The biaxial strain in the (001) plane at which the volume per atom of Mg2Cd2TeSe3 (Cm) reaches 30.291 Å³, within 0.040 Å³, is determined from calculations with PET-OMat-S in UPET. The settings accessible to the calculations are restricted to -1.2, 0, +1.2 and +2.4 %.

At 0 %, a value of 29.996 Å³ is obtained.
Because stretching a crystal usually gives it more volume, and the current value is too low, the search was moved to +2.4 %. There, 30.578 Å³ was obtained.
The last two runs define a straight line that meets the target near +1.2 %. The closest setting that can be used is +1.2 %, which gives 30.295 Å³.
The target value, 30.291 Å³, is thus reached within the tolerance, and the search was stopped.